## Screening films that contain indium for a target surface energy

Among 14 films that contain indium, the aim is to find one with a surface energy of 1.90 J/m², within 0.06 J/m². The surface energy is calculated with r2SCAN in the unnamed plane-wave code, one candidate at a time.

For each candidate, earlier calculations provide the mean nearest-neighbour distance. They are summarised below.

| candidate | crystal structure | film | mean nearest-neighbour distance (Å) |
|---|---|---|---|
| AlGaIn2P4(010) | Cm | 6.1 Å | 2.39 |
| In2BAs3(100) | Imm2 | 9.8 Å | 2.26 |
| In3AsP2(11-20) | P3m1 | 4.3 Å | 2.51 |
| Sc4InN5(100) | C2/m | 4.6 Å | 2.00 |
| InCl(001) | Cmcm | 6.8 Å | 2.78 |
| In2PN(11-20) | P3m1 | 9.7 Å | 2.22 |
| Zr3AlIn2(110) | P4/mmm | 6.5 Å | 3.03 |
| Ga2In3As3P2(11-20) | R3m | 4.1 Å | 2.42 |
| GaIn4Bi3As2(100) | I-4m2 | 4.6 Å | 2.70 |
| InAu3Sb2(110) | I4/mmm | 5.6 Å | 2.74 |
| InGaZnO4(11-20) | R3m | 4.9 Å | 1.93 |
| AlIn4Sb3As2(11-20) | R3m | 4.5 Å | 2.63 |
| Y2GaInN4(11-20) | R-3m | 8.4 Å | 2.13 |
| In4CdSb4S(11-20) | R3m | 9.1 Å | 2.72 |

In films that contain indium, the surface energy and the mean nearest-neighbour distance have mostly varied in opposite directions in earlier results. The search relies on this tendency when choosing candidates.

1. The search starts with Zr3AlIn2(110), which gives 1.44 J/m².
2. Since the result is too low, a candidate with a smaller mean nearest-neighbour distance is chosen. InCl(001) has a mean nearest-neighbour distance of 2.78 Å and gives 0.16 J/m².
3. Contrary to the expected trend, InCl(001) takes the value further from the target. This shows that the mean nearest-neighbour distance is not the only factor. The search continues. Since the result is too low, a candidate with a smaller mean nearest-neighbour distance is chosen. Y2GaInN4(11-20) has a mean nearest-neighbour distance of 2.13 Å and gives 1.87 J/m².

It meets the target of 1.90 J/m² within the tolerance. The search ends after three runs.